The aim was to find the pressure at which InBSbN (Cm) attained a lattice parameter c of 5.966 Å within 0.002 Å. Calculations were performed with PBE+D3(BJ) in VASP. Only the settings 0, 0.5, 1 and 1.5 GPa were available for the calculations.

A first calculation was performed at 0 GPa and yielded 5.996 Å.

Because pressure usually shortens the lattice parameters and the last result was too high, the search proceeded to 0.5 GPa. This run gave 5.987 Å.

Drawing a straight line through the last two points gave an estimate of about 1.67 GPa. The nearest available setting was 1.5 GPa, which gave 5.966 Å.

The target of 5.966 Å was thus met within the tolerance, and no further runs were made.